The lattice parameter a of PbSe (rock salt) depends on the share of Se replaced by Te. Which share of Se replaced by Te gives 6.3468 Å, within 0.0200 Å? rev-vdW-DF2 calculations in VASP 6.6.1 are used to find out. Runs are available only at 0, 25, 50, 75 and 100 %.

The first run is at 25 %. It gives 6.2687 Å.

The value is below the target. With one run the direction is not known, so the second run is at 75 %. Result: 6.4392 Å.

A linear estimate from the last two runs puts the target at about 48 %. The next run is at 50 %, the nearest setting. Result: 6.3573 Å.

This is within the tolerance. The search ends.